We searched for the pressure at which Fe2PdRu (P4/mmm) had a density of 9.70 g/cm³, allowing a deviation of 0.02 g/cm³. All runs used MACE-MPA-0 in MACE. We could only run calculations at 0, 2, 4, 6 and 8 GPa, so we limited the search to these settings.

At 2 GPa, the first calculation gave 9.80 g/cm³.

At this point the value was too high. We knew that pressure raises the density, so we chose 0 GPa as the next setting, on the side that this pointed to. It gave 9.69 g/cm³. This was within the tolerance, so the search stopped here.